A target shear modulus among crystals that contain bismuth

Calculations with SevenNet-l3i5 in SevenNet 0.13.0 are used to find which of 14 crystals that contain bismuth has a shear modulus of 9.42 GPa. Candidates are taken one by one, and a deviation of up to 1.00 GPa is accepted.

The table below gives the formation energy of every candidate, taken from earlier calculations.

| candidate | structure | formation energy (eV/atom) |
|---|---|---|
| CuBiO3 | R-3c | -0.7493 |
| La4BiSb | Cmcm | -0.8383 |
| AlIn3Bi4 | P-43m | 0.0326 |
| BaVBi2 | I4/mmm | -0.3533 |
| AuBiO3 | Ama2 | -0.6871 |
| AgBiTeO | P4/nmm | -0.5925 |
| LiBiO3 | R-3 | -1.1948 |
| LuYBi2O6 | P3m1 | -2.3177 |
| Cd2Ge2Bi2AsP | P1 | 0.0484 |
| Ba6GaBiO2 | P4/mmm | -1.3792 |
| Bi5SbAs6 | Cm | 0.0456 |
| Ga2InBiO6 | R3 | -1.5418 |
| Mn3Ni3BiP2 | P-6 | -0.2834 |
| KBiO2 | R-3m | -1.3135 |

For crystals that contain bismuth, earlier results show that the shear modulus is mostly lower where the formation energy is higher. This helps in choosing which candidate to try. For a start, Ba6GaBiO2 is taken. Its shear modulus is 12.54 GPa. That is too high, so the next candidate has a higher formation energy: KBiO2, with -1.3135 eV/atom. It gives 32.29 GPa. The result for KBiO2 moved away from the target, against the rule of thumb. So the formation energy is not all that counts. The search goes on. Since the value is too high, AlIn3Bi4 is chosen next for its higher formation energy, 0.0326 eV/atom. It gives 8.78 GPa. This crystal meets the target, which ends the search after three runs.